Which of 11 crystals of two elements has a volume per atom of 24.65 Å³, within 0.60 Å³? We calculate the volume per atom one candidate at a time with PBEsol in the unnamed plane-wave code. For all candidates, the mean atomic mass is known in advance:

\begin{tabular}{lr}
\hline
candidate & mean atomic mass (u) \\
\hline
Ti2Co (I4/mmm) & 51.56 \\
InAu (Cm) & 155.89 \\
Ge7Pb (Pmm2) & 89.45 \\
TlS (I4/mcm) & 118.22 \\
In2Se3 (C2/m) & 93.31 \\
MgBe3 (P-6m2) & 12.84 \\
NiO (rock salt) & 37.35 \\
LaGa3 (Cu3Au type) & 87.02 \\
TiZn (CsCl type) & 56.62 \\
NbSe (WC type) & 85.94 \\
Ta3W5 (Im-3m) & 182.76 \\
\hline
\end{tabular}

Earlier results for crystals of two elements show that those with a higher mean atomic mass mostly have a larger volume per atom, which guides our choice among them. Starting with TlS, we obtain a volume per atom of 25.31 Å³. The result is above the target. Next is Ge7Pb, with a lower mean atomic mass of 89.45 u, giving 24.85 Å³. With this result the crystal meets the target of 24.65 Å³, and we stop after two runs.